The task is to find, among 15 crystals that contain nitrogen, a crystal with a band gap of 2.347 eV, to within 0.100 eV. Each candidate is calculated separately with rev-vdW-DF2 in Quantum ESPRESSO. Earlier calculations give the formation energy for every candidate. These values are collected in the following table.

```json
[
  {"candidate": "SiPbN2", "structure": "P-6m2", "formation energy (eV/atom)": 0.963},
  {"candidate": "B2PN", "structure": "Amm2", "formation energy (eV/atom)": -0.285},
  {"candidate": "Ga3B3AsN5", "structure": "P3m1", "formation energy (eV/atom)": -0.454},
  {"candidate": "AlGaSbN", "structure": "R3m", "formation energy (eV/atom)": -0.143},
  {"candidate": "AlB2N3", "structure": "Amm2", "formation energy (eV/atom)": -1.022},
  {"candidate": "Ga2BN3", "structure": "Amm2", "formation energy (eV/atom)": -0.534},
  {"candidate": "AlBN2", "structure": "Cmm2", "formation energy (eV/atom)": -0.889},
  {"candidate": "CuBiNF", "structure": "R3m", "formation energy (eV/atom)": -0.194},
  {"candidate": "AlB5P2N4", "structure": "Cm", "formation energy (eV/atom)": -0.485},
  {"candidate": "Al2Ga3Sb2N3", "structure": "R3m", "formation energy (eV/atom)": -0.209},
  {"candidate": "B3AsN2", "structure": "P-6m2", "formation energy (eV/atom)": 0.445},
  {"candidate": "Al4B4SbN7", "structure": "Pmm2", "formation energy (eV/atom)": -0.424},
  {"candidate": "Ge2NCl", "structure": "Pmn2_1", "formation energy (eV/atom)": -0.255},
  {"candidate": "GaBN2", "structure": "Aem2", "formation energy (eV/atom)": -0.679},
  {"candidate": "InB2N3", "structure": "P3m1", "formation energy (eV/atom)": -0.086}
]
```

The search is guided by earlier results for crystals that contain nitrogen: where the formation energy is higher, the band gap is mostly smaller. First we calculate Ga3B3AsN5: the band gap is 0.000 eV. Since the value is below the target, the next choice is AlBN2, whose formation energy is lower at -0.889 eV/atom. The result is 2.360 eV. With this result the target of 2.347 eV is met, and the search among the crystals is complete.